**The share of Se replaced by S at which SnSe2 (single layer) attains a specified mean nearest-neighbour distance**

For SnSe2 (single layer), the question is which share of Se replaced by S yields a mean nearest-neighbour distance of 2.71 Å, within 0.01 Å. The answer is sought through PBEsol calculations performed with VASP. Results can be obtained at 0, 16.7, 50, 83.3 and 100 %. Intermediate or additional settings are not available.

The first run, at 16.7 %, gives 2.65 Å. This is too low. As a single run does not show which direction to take, a second run is made at 50 %. It gives 2.61 Å. The last step went the wrong way, so 0 %, on the other side, is tried next. It gives 2.71 Å. The value is sufficiently close to the target of 2.71 Å, and the search is complete after three runs.